# Screening films that contain tin by ionisation energy

The task: among 11 films that contain tin, find one with an ionisation energy of 4.9 eV, within 0.1 eV. Each candidate is calculated in turn with PBEsol in GPAW 26.7.0. Structure relaxation was done separately, with r2SCAN. We start from earlier calculations. They give the following band gap for the candidates.

```
candidate	crystal structure	film	band gap (eV)
Si5Sn(010)	Imm2	17.8 Å, H-capped	0.507
GeSnSeS(11-20)	R3m	8.0 Å	0.894
Si2Sn(100)	I-4m2	4.1 Å, H-capped	1.386
Si3Sn(010)	Fmm2	14.5 Å, H-capped	0.437
Si3Ge2SnC2(11-20)	P3m1	3.6 Å	1.004
PbSnS2(010)	Amm2	4.1 Å	1.315
Sn3TeSe2(100)	Immm	8.7 Å	0.481
Cd2Sn3O8(110)	C2/m	10.9 Å	1.064
SnSiO4(100)	P-42_1m	4.5 Å	2.641
HfSnO4(110)	I4_1md	7.2 Å	2.240
SnS2(001)	Fd-3m	10.4 Å	0.858
```

The choice is guided by earlier results. In films that contain tin, a larger band gap mostly comes with a higher ionisation energy. For Cd2Sn3O8(110), the first candidate, the calculation gives 6.7 eV. That is too high. So a crystal with a smaller band gap comes next: Si3Sn(010), whose band gap is 0.437 eV. It gives 4.4 eV. The linear estimate is a band gap of about 0.573 eV. Nearest among the rest is Si5Sn(010), with 0.507 eV. Its result is 4.1 eV. The result for Si5Sn(010) moved away from the target. The rule of thumb failed here. Band gap is not all that counts. The search goes on. To raise the value, the next choice has a larger band gap: GeSnSeS(11-20), with 0.894 eV, giving 4.7 eV. A straight line through the last two results puts the target at a band gap of about 1.023 eV. Of those left, Si3Ge2SnC2(11-20) comes nearest, at 1.004 eV. It gives 5.0 eV. That is close enough to 4.9 eV. The search ends after five runs.